The question is at which biaxial strain in the (0001) plane the maximum atomic spin moment of Mn3Co3S8 (R-3m) reaches 2.69 μB, within 0.01 μB. I answered it with PBE calculations in GPAW. I can only run it at -1.2, 0, +1.2 and +2.4 %.

I started at +1.2 %. That gives 2.87 μB.

The value is above the target. With a single run the direction is unclear, so I tried 0 %. That gives 2.78 μB.

The linear estimate from the last two runs is about -1.2 %. I used -1.2 %, the closest setting, and got 2.69 μB.

That is close enough to the target of 2.69 μB, and I stopped there.